The question is which share of Y replaced by Sc brings the entropy at 298 K of YB2 (P6/mmm) to 14.3 J/(K·mol of atoms), with a tolerance of 0.2 J/(K·mol of atoms). It is answered with PBEsol calculations in VASP 6.6.1. Results can be obtained for 0, 25, 50, 75 and 100 %, and for no setting in between or beyond.

The search begins at 50 %, which gives 13.3 J/(K·mol of atoms). The result lies below the target. With only one run the trend is unknown, so 75 % is tried next and gives 12.2 J/(K·mol of atoms). The last two runs define a straight line that meets the target at about 27 %. Running at the nearest available setting, 25 %, gives 14.4 J/(K·mol of atoms). This is within the tolerance, and the search ends here.